Search over pressure for TaNbC2 (P4/mmm). Target mean nearest-neighbour distance: 2.2118 Å ± 0.0010 Å. Method PBEsol, program VASP. The available settings are 0, 2.5, 5 and 10 GPa, and no others can be run.

At 0 GPa the result is 2.2223 Å. Current result: too high. Because pressure usually brings the atoms closer together, 2.5 GPa is the setting to try next. The run gives 2.2168 Å.

A straight line through the last two runs reaches the target near 4.8 GPa. Nearest available setting 5 GPa gives 2.2117 Å. Close enough to the target of 2.2118 Å. Search finished.